The aim is to find which of 12 crystals that contain selenium has a minimum direct gap of 2.694 eV, within 0.090 eV. The minimum direct gap is calculated with PBE+D3 in VASP, one candidate at a time. Known values of the mean atomic mass for the candidates:

| candidate | mean atomic mass (u) |
|---|---|
| Sb2TeSe2 (R3m) | 105.81 |
| Al4TeSeS2 (P3m1) | 47.33 |
| AgBiSe2 (R-3m) | 118.70 |
| In4TeSe2S (P3m1) | 97.11 |
| Cd3Sn3Se5S (P3m1) | 93.36 |
| Ga4Te3Se (P3m1) | 92.58 |
| Be3CdSeS3 (R3m) | 39.32 |
| MgSe (zinc blende) | 51.64 |
| Sb2Se3 (Pnma) | 96.09 |
| Ga4TeSe2S (P3m1) | 74.56 |
| ZnBe3SeS3 (R3m) | 33.45 |
| LiSbSe2 (R-3m) | 71.66 |

In crystals that contain selenium, earlier results link a higher mean atomic mass mostly to a smaller minimum direct gap. This trend guides which candidate comes next.

First, Ga4Te3Se is calculated: 0.317 eV. To raise the result, ZnBe3SeS3 is chosen for its lower mean atomic mass of 33.45 u. It gives 2.645 eV. This lies within tolerance, so this crystal is the one sought.